**Identifying a crystal with a required volume per atom among crystals of space group P4/mmm**

We sought, among 16 crystals of space group P4/mmm, a crystal with a volume per atom of 16.555 Å³, within 0.500 Å³. The volume per atom was calculated for one candidate at a time with LDA in CP2K 2026.2.

The mean atomic mass of each candidate is already known and is listed below.

```
candidate   mean atomic mass (u)
KAgBr2                     76.69
Mg6ZnSn                    41.24
Ge2SeS                     64.07
Zn3SnTe4                  103.16
Al2SbAs                    62.66
Al8NiCuMo2                 44.17
SnPbSeS                   109.24
Tl3I2Br                   157.81
TlCu4S3                    69.34
Mg2SeS                     39.91
Ca3MgO4                    26.07
HgSiF6                     42.83
Sc6GaBiC2                  57.25
Na3I2Br                    67.11
Al2TeS                     53.41
Rb2CdCl2F2                 56.03
```

The choice of the next candidate draws on earlier results for crystals of space group P4/mmm, in which a higher mean atomic mass was mostly accompanied by a larger volume per atom.

The first candidate is Ge2SeS, for which the volume per atom comes out at 19.820 Å³. The value lies above the target. The next candidate, Al8NiCuMo2, has a lower mean atomic mass of 44.17 u and yields 16.631 Å³. This crystal is therefore the one sought, and the search ends here.